At which share of O replaced by N does the lattice parameter b of ZrHf3O8 (Pmm2) reach 7.1928 Å, within 0.0030 Å? This is answered here by calculations with PET-OMat-S in UPET. Calculations are available only at the following settings: 0, 3.12, 6.25 and 12.5 %.

The first run, at 6.25 %, gives 7.2736 Å. This is too high, and with only one run it is not yet clear which way to go. A second run is therefore made at 3.12 %, giving 7.2015 Å. The value came closer to the target but did not reach it, so the next run is at 0 %, further along. The result is 7.1936 Å. This is close enough to 7.1928 Å to stop, after three runs in total.

All runs discussed so far are collected in the following table, in the order they were made.

| share replaced (%) | b (Å) |
|---|---|
| 6.25 | 7.2736 |
| 3.12 | 7.2015 |
| 0 | 7.1936 |